We want to know at what biaxial strain in the (010) plane the effective hole mass of AlGa4InN6 (Cm) comes to 0.42 mₑ, give or take 0.01 mₑ. To find out, we run PBEsol in CP2K 2026.2. Runs can only be done at the following settings: -2, -1, 0, +1 and +2 %.

At 0 %, our first calculation gives 0.46 mₑ. The value is above the target, but from a single run we cannot tell the direction. A second run at -1 % gives 0.49 mₑ. From the last two runs, a linear estimate puts the target at roughly +1.3 %. We run at +1 %, as close as we can get, and obtain 0.42 mₑ. The result lies within the tolerance, which completes the search.

Below is the full list of runs, kept in the order in which they were made.

```
strain (%)  hole mass (mₑ)
0                     0.46
-1                    0.49
1                     0.42
```